### A search over the pressure for a desired volume per atom in TiO2 (C2/m)

Calculations with r2SCAN in the unnamed code are used to find the pressure at which the volume per atom of TiO2 (C2/m) matches 11.88 Å³, with a tolerance of 0.02 Å³. Runs were possible at 0, 2, 4 and 6 GPa only, and the discussion below is confined to these settings.

At 4 GPa, the initial calculation yields a value of 11.67 Å³. At 2 GPa, the calculation gives 11.78 Å³. This setting was selected because the preceding value was too low and because pressure lowers the volume per atom. Linear estimation from the two latest runs suggests a setting of about 0.2 GPa. The nearest available choice, 0 GPa, is calculated next and yields 11.89 Å³. As this value is within the tolerance of the target, the search is concluded, having required three runs in total.

The runs described above are collected in the table below, in the order in which they were carried out.

| pressure (GPa) | volume per atom (Å³) |
|---|---|
| 4 | 11.67 |
| 2 | 11.78 |
| 0 | 11.89 |